### Biaxial strain in its plane as a means of setting the mean nearest-neighbour distance of BiIO (single layer)

Using GPAW 26.7.0 and r2SCAN, a series of runs was performed on BiIO (single layer) to locate the biaxial strain in its plane at which its mean nearest-neighbour distance equals 2.7020 Å within 0.0010 Å. The available settings are limited to 0, +0.75, +1.5 and +2.25 %.

A first calculation at 0 % gives a value of 2.6941 Å. The result up to this point is too low. Given that stretching a crystal usually moves its atoms apart, the setting +0.75 % is taken next, and it gives 2.7021 Å. The tolerance is satisfied with this run, which concludes the search after two runs. By interpolation between the calculated points, the value 2.7020 Å corresponds to approximately +0.741 %.